The question was which of 12 crystals that contain indium comes to a minimum direct gap of 1.19 eV, within 0.05 eV. I calculated the minimum direct gap one candidate at a time with WC in SIESTA 5.4.2. Before these calculations, the structures were relaxed with PBE. The mean atomic mass, which did not need calculating, is given for each candidate in the table below.

| candidate | mean atomic mass (u) |
|---|---|
| LuIn3O6 (R3) | 61.54 |
| Sc2In3BN6 (Cm) | 44.10 |
| GaInAsP (P-4m2) | 72.61 |
| Ba2InPO6 (P4/mmm) | 51.64 |
| In6AsP5 (Cm) | 76.56 |
| KInH2O2 (Amm2) | 31.32 |
| AlIn5P6 (P-4m2) | 65.58 |
| Al2GaInP4 (P-42m) | 45.30 |
| AlIn3O6 (R3) | 46.74 |
| Sc4InN5 (C2/m) | 36.47 |
| AlInAsP (P-4m2) | 61.92 |
| In2WO6 (P4_2/mnm) | 56.61 |

Among crystals that contain indium, a higher mean atomic mass has mostly gone with a smaller minimum direct gap in earlier results, which helped decide which candidate to try.

1. I started with AlIn5P6, whose minimum direct gap came out at 0.76 eV.
2. Since the result was below the target, I moved to In2WO6, with a lower mean atomic mass of 56.61 u, and got 1.21 eV.

That matches 1.19 eV, so this crystal is the one the search was after.